## Tuning the electron affinity of Ag3AsS4 (Pmn2_1) through the thickness of a film with (100) faces

I ask at which thickness of a film with (100) faces the electron affinity of Ag3AsS4 (Pmn2_1) reaches 4.867 eV, within 0.040 eV, and answer this with LDA calculations in VASP 6.6.1. The structures used here had been relaxed beforehand with HSE06, a different method. Only the settings 3.9, 7.7, 11.6 and 15.5 Å could be computed, so the answer has to be chosen from among them.

The initial run at 7.7 Å gives a value of 4.604 eV. The value lies below the target. With only one point I cannot tell the direction, so I try 3.9 Å next and obtain 4.256 eV. The previous step led away from the target. A run on the other side, at 15.5 Å, yields 4.991 eV. With the target bracketed by 7.7 Å and 15.5 Å, I try 11.6 Å, which lies between the two, and find 4.869 eV. The result agrees with 4.867 eV within the tolerance, which concluded the search. In total I made four runs.